Our task is to find the strain along [001] under uniaxial stress that brings the uniaxial stress of MnCu2SnS4 (I-42m) to −0.362 GPa, within 0.040 GPa. Each trial is a calculation with PBEsol, run in VASP. Runs can only be made at -1, -0.5, +0.5 and +1 %.

The search begins at −1 %, and this run gives −0.440 GPa. Here the result is too low. Since more stretching needs more tensile stress, we can tell where to look rather than guess. The next run uses −0.5 %, and it yields −0.221 GPa. We have now tried −1 % and −0.5 %, which sit next to each other among the settings. Their results lie on either side of −0.362 GPa, but neither is close enough. The best we can report is −1 %, with −0.440 GPa. A straight line between the two points meets the target at roughly −0.82 %.